**Reaching a target band gap in CuBSe2 (I-42d) by adjusting the biaxial strain in the (001) plane**

Which biaxial strain in the (001) plane gives CuBSe2 (I-42d) a band gap of 2.61 eV, within 0.01 eV? Calculations with HSE12, carried out in VASP 6.6.1, settle this. The crystal structures were relaxed beforehand with r2SCAN. The accessible settings are limited to 0, +0.5, +1 and +1.5 %.

The initial run is made at 0 % and gives 2.72 eV. The opening run, at an outermost setting, returned a value above the target. All remaining candidates lie on one side of it. The search continues with +1 %, which gives 2.65 eV. A linear estimate from the last two results points to about +1.57 %. The closest setting that can be used is +1.5 %. It yields 2.61 eV. This meets the target of 2.61 eV within the tolerance. Three runs were needed in total.